This search addresses the thickness of a film with (111) faces at which CdF2 (fluorite) attains an electron affinity of 5.216 eV (tolerance 0.004 eV), using VASP at the PBE level. The search was confined to the discrete settings 9.5, 12.7, 15.9 and 19 Å.

The first run, at 15.9 Å, gives 5.286 eV. As this value lies above the target and the direction of change is not yet known, a second run is performed at 19 Å, giving 5.306 eV. The last step went in the wrong direction, so 9.5 Å, on the other side, is tried next, giving 5.216 eV. This result is within the tolerance, so the search was concluded.